Our aim was to identify, among 12 crystals of three elements, a crystal with a maximum zone-centre phonon frequency without LO shift of 190.7 cm⁻¹ to within 20.0 cm⁻¹. Each candidate's maximum zone-centre phonon frequency without LO shift was calculated in turn with PET-MAD-S 1.6 in UPET. The table below lists the volume per atom of the candidates, taken from calculations carried out earlier.

```
candidate  structure  volume per atom (Å³)
GaIn2P3        I-4m2                 23.80
Mg3Se2S        P-3m1                 19.56
Ti2SiGe         C222                 16.34
Na4Br3Cl       Pm-3m                 25.29
Co2IN          P-4m2                 15.87
Al3AsP2         Imm2                 21.29
Na3AuI4         R-3m                 31.76
CuBiBr4         R-3m                 28.56
Nb4CN2         I-4m2                 12.25
AlInAs2          R3m                 25.57
Ta3VS10         Pmm2                 21.63
TlSbF8          Amm2                 13.77
```

Earlier results for crystals of three elements show that those with a larger volume per atom mostly have a lower maximum zone-centre phonon frequency without LO shift, and this was used to guide the choice of candidates.

1. Our starting point was Ta3VS10, for which the calculation gave 454.2 cm⁻¹.
2. The result was too high. We therefore chose a candidate with a larger volume per atom, CuBiBr4 with 28.56 Å³, and obtained 213.8 cm⁻¹.
3. That was higher than wanted, so the search continued with Na3AuI4, which has a larger volume per atom at 31.76 Å³. Its result was 179.8 cm⁻¹.

The search therefore stopped with this crystal as the one being looked for.